The aim is to find, among 13 crystals that contain niobium, one with a band gap of 2.569 eV within 0.100 eV. Candidates are calculated one by one using PW91 in SIESTA. The candidates, with their known values of mean atomic mass, are as follows.

| candidate | structure | mean atomic mass (u) |
|---|---|---|
| TaNbP2O10 | P4mm | 35.4 |
| NbPO5 | P4/nmm | 29.1 |
| KNbO3 | R3m | 36.0 |
| NbNi6Mo | Pmm2 | 67.6 |
| LiNbO3 | R3m | 29.6 |
| Ta2NbWS8 | P2/m | 74.6 |
| Sr2TiNbO6 | P4/mmm | 41.2 |
| Hf2TiNbO8 | Cm | 52.1 |
| NaNbO2 | R-3m | 37.0 |
| TaNbO5 | I4mm | 50.6 |
| NaNbO3 | R3m | 32.8 |
| TiNbN2 | R-3m | 42.2 |
| LiNbS2 | P6_3/mmc | 41.0 |

The search draws on a trend seen in earlier results for crystals that contain niobium, where a higher mean atomic mass mostly comes with a smaller band gap.

First, NaNbO3 is calculated, giving 2.167 eV. As the value falls short of the target, a crystal with a lower mean atomic mass is chosen next. This is NbPO5, at 29.1 u, and the result is 3.083 eV. Drawing a straight line through the two most recent results points to a mean atomic mass near 31.2 u. We therefore try LiNbO3 (29.6 u) and obtain 2.554 eV. This is the crystal the search was looking for, so it ends here.